The question for Nb2Se5 (I4/mmm) is which pressure gives a lattice parameter c of 11.125 Å within 0.070 Å. Runs with RPBE in SIESTA settle it. Calculations can be done at 0, 1, 2, 3 and 4 GPa only, which sets the resolution of the answer.

Starting from 0 GPa, the calculation returns 12.057 Å. The current result is too high, and pressure usually shortens the lattice parameters. The search accordingly continues with 2 GPa and obtains 11.452 Å. A linear estimate from the last two runs puts the target near 3.1 GPa. We run at 3 GPa, the closest available setting, and obtain 11.093 Å. With this, the target is met and the search is complete.